Runs with r2SCAN in the unnamed code are used to find the pressure at which LuNi2B2C (I4/mmm) reaches a mean nearest-neighbour distance of 1.8286 Å. A deviation of up to 0.0008 Å is accepted. Calculations can be done for 0, 2, 4 and 6 GPa and for no other setting.

The search begins with a run at 0 GPa, which gives 1.8391 Å. The value so far is too high. We know that pressure usually brings the atoms closer together. This points to 4 GPa as the next setting. It gives 1.8286 Å. This falls within the tolerance of the target value, 1.8286 Å. The search ends after two runs.